## Search among crystals that contain zirconium for a target density

Which of 12 crystals that contain zirconium has a density of 7.112 g/cm³, within 0.200 g/cm³? Density is calculated for one candidate at a time with PET-OMat-S in UPET 0.3.1. The following table lists the known mean atomic mass of each candidate.

| candidate | structure | mean atomic mass (u) |
|---|---|---|
| Zr2TiCrN4 | P2/m | 42 |
| Zr2HfTiN2 | Amm2 | 73 |
| ZrSi5Ge3C3 | Pm | 40 |
| Zr3Hf5S4 | Cm | 108 |
| Zr2HfCN2 | P-3m1 | 67 |
| ScZr2V | Pmm2 | 70 |
| ZrHfAlFe | F-43m | 88 |
| Zr3HfCN3 | R3m | 63 |
| ZrHf2Sn3N8 | C2/m | 65 |
| ZrIr6Si3Ge3 | P-6m2 | 119 |
| Zr12MnNiTe4 | P-62m | 95 |
| Sr2ZrVO6 | P4/mmm | 41 |

Earlier results for crystals that contain zirconium show that those with a higher mean atomic mass mostly have a higher density. This guides the choice of candidates.

The first candidate is Sr2ZrVO6. Its density is 5.186 g/cm³.

Below target. A candidate with a higher mean atomic mass is taken: Zr3HfCN3, mean atomic mass = 63 u, giving 8.562 g/cm³.

This is too high, so a crystal with a lower mean atomic mass is next: Zr2TiCrN4, with 42 u. It gives 6.564 g/cm³.

Status: no match. Expected mean atomic mass range, from the results so far and the search rule: 42 u to 63 u. Untried candidates in that range: none. Closest result: Zr2TiCrN4, with 6.564 g/cm³.